## A target net spin moment per atom among crystals that contain titanium

Candidates: 10 crystals that contain titanium. Target net spin moment per atom: 0.172 μB, within 0.010 μB. Method: LDA in VASP, one candidate at a time. All crystal structures come from an earlier relaxation with PBEsol.

Each candidate has a density of states near the Fermi level from earlier calculations. These are listed below.

```
candidate,structure,DOS within 0.2 eV of the Fermi level (states/eV per atom)
Hf2Ti2CrN5,Imm2,0.43
TiNbO4,R-3m,0.71
MgTi2,P6_3/mmc,1.93
TiNbO4,P4/mmm,0.70
TiVO4,Cmmm,0.50
TiCrN2,R-3m,0.48
TiAu,CsCl type,1.73
LaTiPb4,P6/mmm,0.97
TiCo4Mo,F-43m,1.75
TiNbO4,I-4m2,0.69
```

Earlier results cover crystals that contain titanium. In these, the net spin moment per atom is mostly smaller where the density of states near the Fermi level is higher. The search uses this as a guide. First up: TiNbO4 (I-4m2), with a calculated net spin moment per atom of 0.032 μB. This undershoots. The search turns to TiCrN2, whose density of states near the Fermi level is lower at 0.48 states/eV per atom. The result is 0.486 μB. The value lies above the target. A candidate with a higher density of states near the Fermi level is needed. TiVO4, at 0.50 states/eV per atom, gives 0.165 μB. This is the crystal sought. The search ends after three runs.